At which biaxial strain in the (10-10) plane does the in-plane stress of Si3Ge7 (R3m) reach -2.3 GPa, within 0.2 GPa? This is answered by calculations with GFN1-xTB in tblite. The possible settings for a run are limited to -1.6, -0.8, +0.8 and +1.6 %, so the answer has to be found among these values.

The first run, at +1.6 %, gives 2.1 GPa. The value so far is too high. Since more stretching needs more tensile stress, the next run moves to -0.8 %, which gives -1.1 GPa.

From the last two results a linear estimate of -1.70 % follows. The nearest available setting to this is -1.6 %, which gives -2.3 GPa. This value satisfies the tolerance, so the protocol stops at this point.